The pressure at which SrO (rock salt) attains a specified band gap

At which pressure does the band gap of SrO (rock salt) reach 2.971 eV, within 0.008 eV? This is determined here through LDA calculations in ABINIT. The admissible settings are limited to 0, 3, 6 and 12 GPa.

A first calculation is made at 0 GPa, with the result 3.131 eV. An extreme setting was used for the first run, and the resulting value exceeded the target. The remaining settings all lie on one side of it. Of these, 3 GPa came next and gave 3.107 eV. Moving further in the same direction, the next run is made at 6 GPa, with the result 3.071 eV. On a linear estimate from the last two runs, about 14.3 GPa is required. The run at 12 GPa, closest to this, gives 2.972 eV. This lies within the tolerance, and the search ends here.